# Selection among crystals that contain nitrogen by density

This search looks for a crystal with a density of 3.2 g/cm³, within 0.3 g/cm³, among 9 crystals that contain nitrogen. Each candidate is calculated separately with SevenNet-0 as implemented in SevenNet 0.13.0. The table below gives the known mean atomic mass of every candidate.

| candidate | mean atomic mass (u) |
|---|---|
| Nb4SiCN2 (C2/m) | 54.97 |
| Al3Ga5Sb3As2N3 (P3m1) | 61.67 |
| Zr2Hf3N5 (C2/m) | 78.80 |
| VMoN2 (P4/mmm) | 43.73 |
| HfCrW2N2 (P4mm) | 104.36 |
| Sc3AlN4 (C2/m) | 27.23 |
| Y2ScAlN4 (R-3m) | 38.22 |
| AlGa2PN2 (I-4m2) | 37.57 |
| B2PN (P3m1) | 16.65 |

For crystals that contain nitrogen, earlier results indicate that the density is mostly higher where the mean atomic mass is higher. This trend is used to select the next candidate.

Nb4SiCN2 is calculated first. Its density is 6.9 g/cm³. Since the value exceeds the target, the search moves to a lower mean atomic mass and takes AlGa2PN2 (37.57 u). Its result is 4.4 g/cm³. Joining the two latest results by a straight line gives a mean atomic mass of roughly 29.22 u for the target. Among those left, Sc3AlN4, with 27.23 u, lies nearest. Its result is 4.2 g/cm³. This is above the target, so a crystal with a lower mean atomic mass is taken next: B2PN, with a mean atomic mass of 16.65 u. It gives 3.2 g/cm³. This meets the target within the tolerance, and the crystal sought is thus identified.